The biaxial strain in the (001) plane required for a target in-plane stress of V3B2 (P4/mbm)

Calculations with r2SCAN in VASP 6.6.1 are used to find the biaxial strain in the (001) plane that brings the in-plane stress of V3B2 (P4/mbm) to −7.3 GPa, within 1.0 GPa. Calculations are available only at the following settings: -1.6, -0.8, +0.8 and +1.6 %.

A first run is made at +1.6 %. It gives 8.8 GPa. The value so far is too high. Since more stretching needs more tensile stress, the next run uses +0.8 %, which gives 4.6 GPa.

A linear estimate from the last two runs points to about −1.47 %. The closest setting available is −1.6 %, which gives −10.5 GPa. By a linear estimate, the target lies at about −1.09 %. The next run uses the nearest available setting, −0.8 %, and gives −5.1 GPa. Between the adjacent settings −1.6 % and −0.8 % the result passes through −7.3 GPa, but neither setting gives a value within the tolerance. The best available choice is −0.8 %, at −5.1 GPa. The target would be reached at about −1.13 % on a straight line between the two results.